Which of the crystals of space group P-4m2 that contain sulfur has the wanted c-axis lattice thermal conductivity at 300 K

Among 11 crystals of space group P-4m2 that contain sulfur, which one has a c-axis lattice thermal conductivity at 300 K of 10.94 W/(m K), within 0.50 W/(m K)? Calculations with PBEsol in VASP check one candidate at a time.

Earlier calculations give the transverse speed of sound of each candidate. The table lists them.

| candidate | transverse speed of sound (km/s) |
|---|---|
| ZnHgS2 | 1.94 |
| Zn2TeS | 2.33 |
| Mg3HgS4 | 2.20 |
| CdZnS2 | 2.30 |
| MgZnS2 | 2.81 |
| Cd3HgS4 | 1.76 |
| Be2TeS | 3.50 |
| MgCdS2 | 2.25 |
| CdHgS2 | 1.63 |
| Cd2SeS | 1.76 |
| Cd2TeS | 1.65 |

We choose by transverse speed of sound. For crystals of space group P-4m2 that contain sulfur, a higher transverse speed of sound has mostly gone with a higher c-axis lattice thermal conductivity at 300 K. We begin with Cd2TeS and get 3.78 W/(m K). Too low. Next is ZnHgS2, whose transverse speed of sound is higher (1.94 km/s). The result is 2.20 W/(m K). The result for ZnHgS2 moved away from the target. This goes against the rule of thumb. So the transverse speed of sound is not all that counts. The search goes on. To bring the value up toward the target, we pick a crystal with a higher transverse speed of sound, namely Zn2TeS with 2.33 km/s. It yields 10.71 W/(m K). This is the crystal we were looking for.